## Mean nearest-neighbour distance of Cr2As (P4/nmm) as a function of biaxial strain in the (001) plane

This search seeks the biaxial strain in the (001) plane at which the mean nearest-neighbour distance of Cr2As (P4/nmm) equals 2.3941 Å within 0.0010 Å, computed with LDA in Quantum ESPRESSO 7.5. Calculations are available only at -2, -1, 0, +1 and +2 %.

We begin at -1 % and obtain 2.3998 Å. The result so far is too high. Given that stretching a crystal usually moves its atoms apart, -2 % is run next and yields 2.3943 Å. This is within tolerance of the target, and no further runs are needed.